## On the dependence of the density of Si3P4 (P6_3/m) on pressure

This section determines the pressure at which Si3P4 (P6_3/m) attains a density of 2.35 g/cm³, within 0.01 g/cm³, using PBE calculations carried out in VASP 6.6.1. Calculations are available at 0, 1, 2, 3 and 4 GPa and at no other settings.

Starting at 0 GPa gives a value of 2.27 g/cm³.

The value so far is too low. Since pressure raises the density, the next setting is 1 GPa, which gives 2.30 g/cm³.

A straight line through the last two runs reaches the target at about 2.7 GPa. The nearest available setting is 3 GPa, which gives 2.35 g/cm³.

Since this falls within the tolerance, the search is complete.